**Picking a crystal with a given maximum zone-centre phonon frequency without LO shift from crystals that contain silicon**

Using HISS in the unnamed plane-wave code, we calculate the maximum zone-centre phonon frequency without LO shift of 8 crystals that contain silicon one by one until one comes within 30.00 cm⁻¹ of 350.08 cm⁻¹.

The table below lists the bulk modulus for each candidate, as found in earlier calculations.

| candidate | structure | bulk modulus (GPa) |
|---|---|---|
| Zn2SiSnO6 | R3 | 253.4 |
| HfTa2SiC4 | P3m1 | 204.2 |
| Ti2SiGeO8 | I-4m2 | 266.0 |
| SiGeSn2O8 | I-4m2 | 246.1 |
| HfZn2SiO6 | R3 | 239.5 |
| ZrTa2SiC4 | P3m1 | 199.0 |
| Zn2Si | antifluorite | 81.6 |
| Cd2Si | antifluorite | 64.2 |

To choose among the candidates, we lean on earlier results for crystals that contain silicon. In those, a higher bulk modulus mostly came with a higher maximum zone-centre phonon frequency without LO shift. The first candidate is Cd2Si, and its maximum zone-centre phonon frequency without LO shift comes out as 182.67 cm⁻¹. Too low, so the next candidate should have a higher bulk modulus. We take Zn2Si (81.6 GPa) and get 236.78 cm⁻¹. To bring the value up, we choose a crystal with a higher bulk modulus, namely ZrTa2SiC4 (199.0 GPa). The result is 752.23 cm⁻¹. After three runs, the search ends without a hit. The results and the search rule point to a bulk modulus between 81.6 GPa and 199.0 GPa for the crystal we are after, and no candidate left on the list sits there. Closest result: Zn2Si, with 236.78 cm⁻¹.